Which biaxial strain in the (001) plane gives Co3SnC (Pm-3m) the wanted volume per atom

The goal is the biaxial strain in the (001) plane that brings the volume per atom of Co3SnC (Pm-3m) to 11.50 Å³, with a tolerance of 0.03 Å³. The runs use PBE in VASP 6.6.1. Only the settings -2.4, -1.2, 0, +1.2 and +2.4 % are available for runs.

The first run, at 0 %, gives 11.35 Å³. The value so far is too low. Since stretching a crystal usually gives it more volume, the search moves to +2.4 %, which gives 11.70 Å³.

The last two runs, joined by a straight line, point to roughly +1.0 %. At +1.2 %, the nearest available setting, the result is 11.52 Å³. The target of 11.50 Å³ is met within the tolerance, so no further run is needed.